## Search over strain along [100] under uniaxial stress for a target density of Zr2HfTiN4 (Pmm2)

Using PET-MAD-S 1.6 in UPET, I searched for the strain along [100] under uniaxial stress at which Zr2HfTiN4 (Pmm2) has a density of 8.43 g/cm³, within 0.01 g/cm³. My runs can be set up at -1.5, -0.75, 0, +0.75 and +1.5 % and nowhere else.

I started at +1.5 %, which gives 8.37 g/cm³. So far the value is too low. Since stretching a crystal usually lowers its density, I moved to 0 %, which gives 8.43 g/cm³. This is within the tolerance, so I ended the search here.